## Which of the crystals of space group R-3m has the elastic constant C13 we want

Among 12 crystals of space group R-3m, is there one whose elastic constant C13 comes to 83.9 GPa, within 2.0 GPa? The elastic constant C13 of each candidate is worked out in turn, using MACE-MPA-0 in MACE.

The table that follows sets out the volume per atom for each candidate, taken from earlier calculations.

```
candidate   volume per atom (Å³)
Zn2AlGa3O8                  10.6
Li2ScTaCo4                  13.0
Cr4MoN5                      9.1
NiAg                        14.5
Ba3Ta2O8                    18.4
Co3Pd                       12.2
LaZnPO                      18.6
Hg2AsBr                     26.9
Y2In3N5                     13.8
CoAg3                       16.4
Ge5SnN8                     10.8
Hf8B3NO4                    12.7
```

Looking at earlier results for crystals of space group R-3m, a larger volume per atom generally comes with a lower elastic constant C13. This trend, limited to crystals of space group R-3m, shapes the search. First up is Hg2AsBr: its elastic constant C13 comes out at 33.7 GPa. That is too low, so the next candidate should have a smaller volume per atom: LaZnPO, with 18.6 Å³. It gives 65.6 GPa. From the last two results, the linear estimate is a volume per atom of about 13.8 Å³. Y2In3N5 comes nearest among those not yet tried, with 13.8 Å³, and gives 72.0 GPa. Since the value is below the target, a crystal with a smaller volume per atom comes next. Co3Pd, whose volume per atom is 12.2 Å³, yields 97.6 GPa. Joining the last two results with a straight line gives a volume per atom of about 13.1 Å³ for the target, and among the remaining crystals Li2ScTaCo4 (13.0 Å³) lies nearest. Its result is 83.6 GPa. With that result, the search has found its crystal, after five runs.